This search targets a volume per atom of 10.969 Å³, within 0.200 Å³, for LiF (rock salt). The variable is the share of Li replaced by Na, and SevenNet-0+D3(BJ) calculations in SevenNet 0.13.0 supply each value. Only the settings 0, 12.5, 62.5, 75 and 100 % enter the calculations, so the answer must come from among them.

We begin at 0 % and obtain 8.034 Å³. Because the opening run already sits at the end of the range and falls short of the target, the search can only continue in one direction. The next run uses 62.5 % and yields 10.906 Å³. This is within the tolerance of the target value, so the search ends.